Aim of these runs: find the biaxial strain in the (001) plane at which the density of AlCu2BS4 (I-4) comes to 3.665 g/cm³ within 0.004 g/cm³. Method: HSE06, program: the unnamed code. I can only run the calculations at -0.8, 0, +0.8 and +1.6 %.

Starting point: 0 %, giving 3.718 g/cm³. The value so far is too high. Since stretching a crystal usually lowers its density, I moved to +1.6 %, which gives 3.666 g/cm³. That is inside the tolerance, and I need no further runs.